## Which of the crystals that contain gallium has the wanted band gap

The task is to find, among 10 crystals that contain gallium, one whose band gap equals 3.146 eV within 0.100 eV. Calculations with r2SCAN in VASP are done one candidate at a time. Before these calculations, all structures were relaxed with PBE. For every candidate, the mean atomic mass is already known. The table lists it.

```
candidate	mean atomic mass (u)
ZnGaHgSb2 (P2/m)	115.8
GaBiTeO2 (I4mm)	87.7
Al2GaBBi4 (P3m1)	121.3
Sc2AlGa3N6 (Cm)	34.2
Al2GaN3 (Immm)	27.6
Al3GaIn2P6 (Cm)	47.2
Al2GaInO6 (P-6m2)	33.5
GaHO2 (Pmn2_1)	25.7
GaAgAu2 (P-6m2)	142.9
Al3Ga2InSb6 (C2)	88.8
```

We draw on earlier results for crystals that contain gallium. In these, a higher mean atomic mass usually comes with a smaller band gap. The search is guided accordingly. A first calculation, for Sc2AlGa3N6, gives a band gap of 2.400 eV. The result lies below the target. We therefore turn to a crystal with a lower mean atomic mass: GaHO2, at 25.7 u. Its value is 3.631 eV. The last two results define a straight line. It reaches the target at a mean atomic mass of about 29.0 u. Among those left, Al2GaN3 is closest, at 27.6 u, and gives 3.141 eV. With this result the target is met. The search ends here.